The search covers 13 crystals of space group Cm for an effective electron mass of 0.12 mₑ ± 0.02 mₑ. Each candidate is calculated separately with PBE+D3(BJ) in VASP.

Earlier calculations provide the following minimum direct gaps for the candidates.

```json
[
  {"candidate": "AlB2PN2", "minimum direct gap (eV)": 1.9},
  {"candidate": "Ga5InTe5Se", "minimum direct gap (eV)": 0.5},
  {"candidate": "Zn4S3O", "minimum direct gap (eV)": 0.8},
  {"candidate": "Y2Bi2Te3Se3", "minimum direct gap (eV)": 0.9},
  {"candidate": "Ga6TeSe2S3", "minimum direct gap (eV)": 1.0},
  {"candidate": "MgHgBr2Cl2", "minimum direct gap (eV)": 2.3},
  {"candidate": "CdSnO2", "minimum direct gap (eV)": 0.9},
  {"candidate": "Ga2InSe2S", "minimum direct gap (eV)": 0.8},
  {"candidate": "Bi2Sb2Te2SeS3", "minimum direct gap (eV)": 0.5},
  {"candidate": "PtSn3Se2S6", "minimum direct gap (eV)": 0.7},
  {"candidate": "Hf2Sn2Se5S3", "minimum direct gap (eV)": 1.0},
  {"candidate": "Al2InBN4", "minimum direct gap (eV)": 1.7},
  {"candidate": "Ga2In2Se3S", "minimum direct gap (eV)": 0.6}
]
```

Earlier results for crystals of space group Cm mostly pair a larger minimum direct gap with a larger effective electron mass. The next candidate is chosen on that basis.

The search starts with Y2Bi2Te3Se3: effective electron mass is 0.22 mₑ. The value is too high. Ga2In2Se3S, whose minimum direct gap is smaller at 0.6 eV, gives 0.11 mₑ. This is close enough to 0.12 mₑ. The crystal sought has been found after two runs.